Which of 10 crystals of space group Cmm2 that contain sulfur has a mean nearest-neighbour distance of 2.454 Å, within 0.010 Å? To answer this, PBEsol calculations in Quantum ESPRESSO 7.5 were run for one candidate at a time.

Known values of the mean atomic mass for the candidates were as follows.

\begin{tabular}{lr}
\hline
candidate & mean atomic mass (u) \\
\hline
MgCd3Se2S2 & 73 \\
Be3CdTe2S2 & 57 \\
CdHg3Te2S2 & 129 \\
NbAg3Te2S2 & 92 \\
Zn3CdTe2S2 & 78 \\
VCu3Se2S2 & 58 \\
TaCu3Se2S2 & 74 \\
Ti2TaVS8 & 49 \\
In8Te3SeS4 & 94 \\
Zn3CdSe2S2 & 66 \\
\hline
\end{tabular}

The choice of candidates followed a trend seen in earlier results for crystals of space group Cmm2 that contain sulfur: where the mean atomic mass was higher, the mean nearest-neighbour distance was mostly larger as well. For VCu3Se2S2, the first candidate, the result was 2.258 Å. Below target, so the search moved to a higher mean atomic mass: NbAg3Te2S2 (92 u) gave 2.483 Å. The result lay above the target. The next candidate, TaCu3Se2S2, had a lower mean atomic mass (74 u) and gave 2.341 Å. Too low. A higher mean atomic mass was sought, and Zn3CdTe2S2, at 78 u, gave 2.452 Å. This was the crystal sought, and the search for 2.454 Å ended after four runs.